We ask at which share of Ge replaced by Si the mean nearest-neighbour distance of GeSnO4 (I4_1md) reaches 1.8623 Å, within 0.0040 Å, and answer with rigid-ion Morse calculations in LAMMPS. We treat the settings as a discrete list: 0, 25, 50, 75 and 100 %. A run at any value outside this list is not possible.

We begin at 25 %, which gives 1.8967 Å. Too high. With only one run we lack a direction, so we calculate at 75 % and find 1.8604 Å. This result meets the target within the tolerance, and the search ends.